This search looked for the pressure that brought the change in volume per atom of GaAs (wurtzite) to −4.264 %, with a tolerance of 0.300 %, using PET-OMAD-S in UPET 0.3.1. Only the settings 1.5, 3, 4.5 and 6 GPa were available for the runs.

The first run, at 4.5 GPa, gave −5.956 %. As the value fell short of the target and one run could not show the direction, a second run was made at 1.5 GPa. It returned −2.231 %. From the last two runs, a linear estimate placed the target near 3.1 GPa. The nearest available setting, 3 GPa, gave −4.238 %. This value was accepted as within the tolerance, which ended the search.